The search determines the pressure at which the volume per atom of Al3InAs2P2 (R3m) reaches 22.7 Å³ to within 0.1 Å³, using PET-MAD-S 1.6 calculations in UPET 0.3.1. The computed data cover only the settings 0, 1, 2 and 4 GPa.

The first run, at 0 GPa, gives 23.0 Å³. The value so far is too high. Since pressure lowers the volume per atom, the next run uses 2 GPa, which gives 22.4 Å³.

A straight line through the last two runs reaches the target at about 1.0 GPa, and the nearest available setting, 1 GPa, gives 22.7 Å³. This meets the target within the tolerance and concludes the search.

The runs described above are listed below in the order performed.

| pressure (GPa) | volume per atom (Å³) |
|---|---|
| 0 | 23.0 |
| 2 | 22.4 |
| 1 | 22.7 |